Which of 11 sheets that contain zirconium has a minimum direct gap of 1.09 eV, within 0.07 eV? We calculate the minimum direct gap for one candidate at a time with PBE+D3(BJ) in VASP 6.6.1. The table below summarizes what earlier calculations give for the mean nearest-neighbour distance of each candidate.

```
candidate,form,mean nearest-neighbour distance (Å)
ZrSeS,"parallel, S over Zr",2.60
ZrHfSe2S2,3 layers,2.58
ZrSnS4,single layer,2.56
ZrBrN,"parallel, Br over N",2.39
ZrHfN2Cl2,3 layers,2.33
ZrTiI2N2,single layer,2.34
ZrAsBr,"parallel, As over Br",2.69
ZrHf3Se8,single layer,2.67
Zr2HfTiS8,2 layers,2.43
ZrHfO4,single layer,2.10
ZrSnSe3S,2 layers,2.62
```

The choice is guided by earlier results for sheets that contain zirconium: those whose mean nearest-neighbour distance is larger mostly have a minimum direct gap that is smaller. The first candidate is ZrSnS4, with a minimum direct gap of 0.92 eV. That is too low, so we turn to a crystal with a smaller mean nearest-neighbour distance: Zr2HfTiS8, whose mean nearest-neighbour distance is 2.43 Å. It gives 1.08 eV. So this crystal is the one sought, found in two runs.